The target is an effective electron mass of 0.49 mₑ, within 0.02 mₑ, and the candidates are 10 crystals that contain aluminium. Calculations with r2SCAN in VASP are run for one candidate after another. The table below lists the band gap of each candidate, taken from earlier calculations.

```
candidate              band gap (eV)
AlInB2N4 (P3m1)                  1.3
ScAl3N4 (P-43m)                  3.7
Al3GaSb3As (Pm)                  0.9
MgAl4CdO8 (F-43m)                4.3
Sc2AlGaSe6 (Cm)                  0.6
ScNb2AlO8 (Cm)                   3.7
BaMg3Nb2Al2O12 (I4mm)            1.3
Al2HgS4 (I-4)                    2.5
Na3AlP2 (Ibam)                   1.9
Al2InP2N (Pm)                    0.5
```

For crystals that contain aluminium, earlier results indicate that the effective electron mass is mostly larger where the band gap is larger. The search uses this to decide which candidate to try. For the first candidate, Al2InP2N, the calculation gives 0.19 mₑ. The result is below the target. The search therefore moves to a crystal with a larger band gap, Na3AlP2 (1.9 eV), which gives 0.49 mₑ. This crystal is the one that was looked for, so the search ends here.